Among 12 crystals of space group P4mm that contain tin, one with a volume per atom of 15.385 Å³ within 0.300 Å³ is sought. Candidates are calculated one after the other with PBEsol using the unnamed code. For all candidates, the mean atomic mass is known in advance and is given below.

```
candidate   mean atomic mass (u)
TiSnPb2O6                  67.70
ZrSnO3                     51.59
CaSnO2                     47.70
LaYPt4Sn4                 148.30
GeSnO2                     55.83
CdSnO2                     65.78
Ba2TiSnO6                  53.72
SrSnO2                     59.58
CaTi2SnO6                  35.05
HgSnPb2Te4                155.51
Co3Ag3Sn2                  92.23
ZrTiSn2O6                  47.25
```

Earlier results for crystals of space group P4mm that contain tin show that those with a higher mean atomic mass mostly also have a larger volume per atom. This tendency guides the choice of candidates here. For TiSnPb2O6, the first crystal considered, the volume per atom comes out as 13.163 Å³. Since the result falls short of the target, the next candidate is chosen with a higher mean atomic mass. This is Co3Ag3Sn2, with a mean atomic mass of 92.23 u, and its calculation yields 15.358 Å³. This crystal is therefore the one that was sought, and the search ends after two runs.